The question here is at which pressure the lattice parameter a of LaYO3 (P3m1) reaches 3.741 Å, to within 0.002 Å. We answer it with PBEsol calculations in VASP. We can run calculations at 0, 2.5, 5, 7.5 and 10 GPa and at no other settings.

Starting at 0 GPa, the result is 3.779 Å. So far the result is too high, and we know that pressure usually shortens the lattice parameters. That points to 5 GPa as the next setting. It gives 3.753 Å. On a straight line through the two most recent points, the target would be met at about 7.3 GPa. The closest available setting, 7.5 GPa, gives 3.742 Å. That is close enough to the target of 3.741 Å, and the search stops after three runs.